Which of 13 crystals that contain boron has a maximum zone-centre phonon frequency without LO shift of 800.07 cm⁻¹, within 30.00 cm⁻¹? The maximum zone-centre phonon frequency without LO shift was calculated for one candidate at a time with PBEsol in VASP. Earlier calculations provide the mean nearest-neighbour distance for every candidate, as given in the following table.

| candidate | mean nearest-neighbour distance (Å) |
|---|---|
| BSb (zinc blende) | 2.27 |
| GaBPN (P3m1) | 1.77 |
| B4SbAsP2 (Pmm2) | 2.02 |
| B4Sb2AsP (I-42m) | 2.07 |
| Mn2B (I4/mcm) | 2.11 |
| GaB2P3 (I-4m2) | 2.05 |
| Cr2B (I4/mcm) | 2.15 |
| CrBO3 (R-3c) | 1.50 |
| NbB2 (P6/mmm) | 2.00 |
| GaBO3 (R-3c) | 1.51 |
| Sc3BBi (Pm-3m) | 2.51 |
| B3AsP2 (Cmc2_1) | 1.97 |
| InBPN (Pmc2_1) | 1.84 |

Earlier results for crystals that contain boron show that those with a larger mean nearest-neighbour distance mostly have a lower maximum zone-centre phonon frequency without LO shift. This tendency guides the choice of the next candidate.

The value obtained for Mn2B, the starting candidate, is 635.91 cm⁻¹. To raise the result, a candidate with a smaller mean nearest-neighbour distance is needed. InBPN, at 1.84 Å, gives 894.06 cm⁻¹. Linear estimate from the last two points: target at a mean nearest-neighbour distance of about 1.94 Å. Closest remaining candidate: B3AsP2, at 1.97 Å. Result: 784.18 cm⁻¹. This is the crystal that was looked for, and the search concludes after three runs.